# Searching crystals that contain gold for a given Young's modulus

Which of 15 crystals that contain gold has a Young's modulus of 104 GPa, within 7 GPa? Candidates are calculated one by one with PBE in VASP. For each candidate, earlier calculations have already given the volume per atom:

```
candidate,volume per atom (Å³)
AlAuSe2 (P6_3/mmc),23.65
InAuP2 (P-4m2),23.06
Zn2AgAu (Heusler),16.10
AgAu (WC type),17.91
CoAu (P4/mmm),14.59
ScGaAu2O4 (P-3m1),13.36
In2Au (antifluorite),24.96
ScAuGe (half-Heusler),20.68
AlAuO2 (R-3m),11.30
Nb3Au (Pm-3n),17.89
Na4Au2SbAs (Amm2),24.79
CsNaAu2 (P4/mmm),30.87
Ta3Au (Pm-3n),17.97
Zn3Au (Cu3Au type),15.53
AuSn3 (Cu3Au type),25.05
```

The choice rests on earlier results for crystals that contain gold. There, the Young's modulus is mostly lower where the volume per atom is larger.

1. Ta3Au comes first, with a Young's modulus of 188 GPa.
2. To bring the value down, the next candidate has a larger volume per atom: AuSn3 (25.05 Å³). It returns 15 GPa.
3. A straight line through the last two results puts the target at a volume per atom of about 21.41 Å³. Closest among those left is ScAuGe (20.68 Å³), which gives 103 GPa.

With this result, the crystal sought is identified.